## Selecting among crystals that contain selenium by mean nearest-neighbour distance

Calculations with OFR2 in VASP 6.6.1 determine the mean nearest-neighbour distance of 12 crystals that contain selenium, one at a time, until one comes to 2.86 Å, within 0.01 Å.

The mean atomic mass is already known for each candidate:

```
candidate       structure  mean atomic mass (u)
BeCu2GeTe2Se2          C2                  77.7
Cd4TeSeS2              Cm                  90.0
Cd4SeS3                Cm                  78.1
TlCd2AgSe4          I-42m                 106.6
PdTeSe               P3m1                 104.3
InAgSe2             I-42d                  95.2
GaCd2AgSe4          I-42m                  89.8
RuSe2              rutile                  86.3
Zn2HgSe3       I2_12_12_1                  94.7
CdPb2SeS2           P-3m1                 111.7
AlCd2AgSe4          I-42m                  84.4
GaCdAsSe              R3m                  84.0
```

Earlier results for crystals that contain selenium show that those with a higher mean atomic mass mostly have a larger mean nearest-neighbour distance. This trend guided the choice of candidates. The first candidate is BeCu2GeTe2Se2, with a mean nearest-neighbour distance of 2.36 Å. With the value too low, the next candidate is CdPb2SeS2, with a higher mean atomic mass (111.7 u). It yields 2.87 Å. The search ends with this crystal, which meets the target of 2.86 Å after two runs.